We search 10 crystals that contain sulfur for an effective hole mass of 0.426 mₑ within 0.060 mₑ, running r2SCAN+D4 in the unnamed plane-wave code on one candidate after another.

For each candidate, the band gap is known from earlier calculations and appears in the following table.

| candidate | band gap (eV) |
|---|---|
| Mg3Zn2CdSe3S3 (P31m) | 2.41 |
| Al4Se3S (P3m1) | 1.64 |
| Ga2Se2S (Imm2) | 1.85 |
| Cu8SeSO2 (F-43m) | 1.48 |
| Al2TeS2 (I4_1md) | 3.11 |
| K3SI (R3) | 2.24 |
| Mg2GaAgS4 (I-42m) | 2.67 |
| In6Te2SeS3 (Cm) | 0.84 |
| In6TeSe2S3 (Cm) | 0.96 |
| Al2GaInS6 (R3) | 2.27 |

Earlier results show a trend within crystals that contain sulfur. A larger band gap mostly comes with a larger effective hole mass, which points to the next candidate.

1. We start with K3SI, which gives 1.718 mₑ.
2. Too high. The next choice is In6Te2SeS3, with a smaller band gap of 0.84 eV, and it returns 0.300 mₑ.
3. A linear estimate places the target at about 0.96 eV in band gap, so we run In6TeSe2S3, whose band gap of 0.96 eV is nearest. The result is 0.299 mₑ.
4. The result for In6TeSe2S3 moves away from the target, against the rule of thumb, so band gap is not the only factor. The search continues. To raise the value, we pick a crystal with a larger band gap, Cu8SeSO2 at 1.48 eV. It gives 0.461 mₑ.

The result lies within the tolerance, so this is the crystal we look for, found after four runs.